We want to find, among 11 crystals of space group I-4 that contain sulfur, a crystal with a minimum direct gap of 4.19 eV, allowing 0.07 eV either way. The minimum direct gap is calculated for one candidate after another with HSE06 in VASP. The table below lists the formation energy of each candidate, taken from earlier calculations.

```
candidate   formation energy (eV/atom)
AlCu2BS4                       -0.7042
InAu2BS4                       -0.2504
ZnCuAgSiS4                     -0.6180
InCu2BS4                       -0.5176
Al4SeC2S                       -0.6085
CuAgHgGeS4                     -0.3412
In4SeC2S                        0.1053
Li2InBS4                       -0.9431
BeAg2SnS4                      -0.5291
InAg2BS4                       -0.4303
AlGaAu2S4                      -0.5678
```

For crystals of space group I-4 that contain sulfur, earlier results suggest that a higher formation energy usually goes with a smaller minimum direct gap. This helps us decide which candidate to try.

1. Starting with AlGaAu2S4, we get a minimum direct gap of 1.50 eV.
2. The result is below the target. Following the rule of thumb, we move to a lower formation energy and choose Li2InBS4 (-0.9431 eV/atom), which gives 4.18 eV.

This lies within the tolerance, so the search ends with this crystal.